Goal: find the pressure at which K2TeOF4 (Cmcm) has a minimum direct gap of 6.497 eV, give or take 0.007 eV. Method: HSE06@PBE in GPAW. Structures: relaxed earlier with r2SCAN, then used as they were. The runs are limited to the following settings: 0, 1.5, 3 and 4.5 GPa.

First run at 1.5 GPa: 6.586 eV. The value is above the target, but one run says nothing about the slope. A second run at 4.5 GPa gives 6.497 eV. Good enough. The search ends here, after two runs in total.